## Selecting from films with (11-20) faces by surface energy

Among 12 films with (11-20) faces, we look for one with a surface energy of 0.368 J/m² within 0.080 J/m². PET-OMat-S calculations in UPET handle one candidate after the other.

Earlier calculations supply these values of the mean nearest-neighbour distance for the candidates:

<table>
<tr><th>candidate</th><th>crystal structure</th><th>film</th><th>mean nearest-neighbour distance (Å)</th></tr>
<tr><td>SrHfSb2(11-20)</td><td>R-3m</td><td>4.2 Å</td><td>2.950</td></tr>
<tr><td>Y3In2N5(11-20)</td><td>R-3m</td><td>5.2 Å</td><td>2.215</td></tr>
<tr><td>FeMo2(11-20)</td><td>CdI2 type</td><td>6.5 Å</td><td>2.600</td></tr>
<tr><td>AlGa4Sb2As3(11-20)</td><td>R3m</td><td>6.2 Å</td><td>2.539</td></tr>
<tr><td>FeCo(11-20)</td><td>WC type</td><td>7.3 Å</td><td>2.356</td></tr>
<tr><td>AlBAs2(11-20)</td><td>R3m</td><td>9.3 Å</td><td>2.168</td></tr>
<tr><td>ScAlN2(11-20)</td><td>R3m</td><td>8.1 Å</td><td>1.921</td></tr>
<tr><td>InAgSe2(11-20)</td><td>P3m1</td><td>8.6 Å</td><td>2.584</td></tr>
<tr><td>Ba3NaN(11-20)</td><td>P6_3/mmc</td><td>8.3 Å</td><td>3.007</td></tr>
<tr><td>MgZnCdTe3(11-20)</td><td>P3m1</td><td>9.1 Å</td><td>2.719</td></tr>
<tr><td>BeSiP2(11-20)</td><td>R3m</td><td>10.8 Å</td><td>2.163</td></tr>
<tr><td>ZrMoN2(11-20)</td><td>P-6m2</td><td>7.5 Å</td><td>2.120</td></tr>
</table>

This trend holds for films with (11-20) faces in earlier results: as the mean nearest-neighbour distance gets larger, the surface energy mostly gets lower. It guides which candidate comes next. The first candidate is FeMo2(11-20), with a surface energy of 2.574 J/m². The result exceeds the target. We pick Ba3NaN(11-20), with a larger mean nearest-neighbour distance of 3.007 Å, and obtain 0.105 J/m². The last two results, joined by a straight line, point to a mean nearest-neighbour distance of about 2.964 Å. Of the candidates left, SrHfSb2(11-20) lies closest with 2.950 Å. It gives 0.526 J/m². The search ends without a match. The results so far and the rule that guides the search indicate that the wanted crystal should have a mean nearest-neighbour distance between 2.950 Å and 3.007 Å, but no untried candidate falls in that range. The closest result is that of SrHfSb2(11-20), at 0.526 J/m².